To find the biaxial strain in the (0001) plane that gives GaIn3Se4 (P3m1) a mean nearest-neighbour distance of 2.6268 Å within 0.0007 Å, I ran rev-vdW-DF2 calculations in VASP 6.6.1. We can only run the calculations at -0.5, 0, +0.5 and +1 %.

Starting at +0.5 % gives 2.6317 Å. The value so far is too high. Since stretching a crystal usually moves its atoms apart, the next run was 0 %, which gave 2.6271 Å. This meets the target of 2.6268 Å within the tolerance, and the search stops after two runs.